## A target volume per atom among crystals of four elements

The question was which of 9 crystals of four elements reaches a volume per atom of 26.187 Å³ within 0.500 Å³, and we answered it by calculating one candidate at a time with PET-MAD-S 1.6 in UPET 0.3.1.

For each candidate the mean atomic mass was known beforehand, as the table shows.

```
candidate,structure,mean atomic mass (u)
Cu2HgSiS4,I-4,60.5
AlGa5As3P3,Cm,57.8
Mg4TeSeS2,Pm,46.0
NbVSb2O10,Pm,39.1
Cu4BiP3S4,Pm,57.0
Zr2HfNbO8,Pmm2,48.5
Al2In2As3P,Pm,67.4
GaSb2AsP2,I-4m2,75.0
AlCd2AgS4,Pmn2_1,61.0
```

Among crystals of four elements, a higher mean atomic mass has mostly gone with a larger volume per atom in earlier results, and this guides which candidate to try. A first calculation for Zr2HfNbO8 yields a volume per atom of 11.000 Å³. The result is under the target, so the next choice was GaSb2AsP2, with its higher mean atomic mass of 75.0 u. It gives 26.309 Å³. This is within the tolerance, so the crystal sought has been found after two runs.